### Choice of a crystal among gallium-doped crystals that contain nitrogen by change in volume per atom

A change in volume per atom of 2.113 %, within 0.100 %, is the target for a search among 13 gallium-doped crystals that contain nitrogen. The calculations use r2SCAN in VASP, one candidate after another.

From earlier calculations, the candidates have the following values of distance to the site's neighbours:

```
candidate   crystal structure                      defect  mean distance to neighbours (Å)
HfN                 rock salt  Ga-doped, cell of 32 atoms                             2.17
Mg2AlIN2                I-4m2  Ga-doped, cell of 30 atoms                             2.00
Zn3Si2GeN6               P31m  Ga-doped, cell of 36 atoms                             1.98
Mg3MoN4                Pmn2_1  Ga-doped, cell of 32 atoms                             1.99
Ge2SiN4                 I-42d  Ga-doped, cell of 28 atoms                             1.91
SiC2N4                  Pn-3m  Ga-doped, cell of 56 atoms                             1.85
GeN2                     Pa-3  Ga-doped, cell of 24 atoms                             2.05
Al2AsN                     Cm  Ga-doped, cell of 32 atoms                             1.99
SiGe5N8                    Pm  Ga-doped, cell of 28 atoms                             1.88
Si3N4                   I-43d  Ga-doped, cell of 28 atoms                             1.90
SiGeSnN4                 Imma  Ga-doped, cell of 28 atoms                             2.06
In6As5N                  P31m  Ga-doped, cell of 36 atoms                             1.98
ScZr2InN4                 R3m  Ga-doped, cell of 32 atoms                             2.24
```

For gallium-doped crystals that contain nitrogen, earlier results link a larger distance to the site's neighbours to a smaller change in volume per atom in most cases. The choice of the next candidate follows this trend.

The search starts with Ga-doped GeN2, which gives 0.920 %.

To raise the result, a crystal with a smaller distance to the site's neighbours is taken: Ga-doped Ge2SiN4 (1.91 Å). Its result is 0.842 %.

For Ga-doped Ge2SiN4, the result moved the wrong way. The distance to the site's neighbours is therefore not the only guide. Since the value lies below the target, Ga-doped SiC2N4 is chosen next for its smaller distance to the site's neighbours of 1.85 Å. It yields 2.124 %.

Ga-doped SiC2N4 meets the target with 2.124 %, after three runs.